Here is how I searched 14 crystals that contain silicon for a band gap of 1.6 eV, within 0.2 eV. The runs used PBE+D3 in CP2K 2026.2, one candidate at a time. These are the known mean atomic masses of the candidates:

```
candidate           mean atomic mass (u)
SiSe2 (C2)                            62
SiGeSn2 (R3m)                         85
SiGeO4 (Pc)                           27
Au2HgSiTe4 (I-42m)                   142
Si2GeSnO8 (P3)                        31
Si2GeC (Cm)                           35
MgSiN2 (I-42d)                        20
CaSi6 (Cmcm)                          30
Si5SnC6 (P3m1)                        28
SiO2 (R32)                            20
SiC3 (P3m1)                           16
SiO2 (Fddd)                           20
SiS2 (C2)                             31
SiSnS4 (P2)                           46
```

The choice follows a trend seen for crystals that contain silicon: where the mean atomic mass is higher, the band gap is mostly smaller. The first candidate was SiSe2. Its band gap came out at 1.2 eV. The result was below the target. So I went to a lower mean atomic mass and chose SiSnS4 (46 u). That gave 1.5 eV. That matches 1.6 eV within the tolerance. This is the one. It took two runs.